We want the share of Al replaced by In that brings the density of Al (fcc) to 6.7 g/cm³, to within 0.2 g/cm³. Calculations with PBEsol in GPAW are used to find it. Runs are limited to 0, 25, 50, 75 and 100 %, and no other setting can be chosen.

The first run, at 50 %, gives 5.6 g/cm³. This is below the target, and one run does not show which way to go, so a second run is made at 100 %. It gives 7.5 g/cm³. Fitting a straight line to the last two runs places the target at about 79 %. We take 75 %, the nearest available setting, which yields 6.6 g/cm³. With that, the target is reached within the tolerance and the workflow stops.